### Finding the biaxial strain in the (001) plane that gives Ba2BiSbO6 (Fm-3m) a chosen minimum direct gap

What biaxial strain in the (001) plane gives Ba2BiSbO6 (Fm-3m) a minimum direct gap of 3.396 eV, within 0.009 eV? r2SCAN calculations in VASP provide the answer. The choice is limited to -1.2, 0, +1.2 and +2.4 %, since runs are possible only there.

Starting at +1.2 %, the value is 3.285 eV. This is too low, and one run does not show which way to go, so a second run follows at +2.4 %. It gives 3.219 eV. A straight line through the last two runs reaches the target at about -0.8 %. The nearest available setting, -1.2 %, gives 3.395 eV. The target is reached at -1.2 %, where the value is 3.395 eV.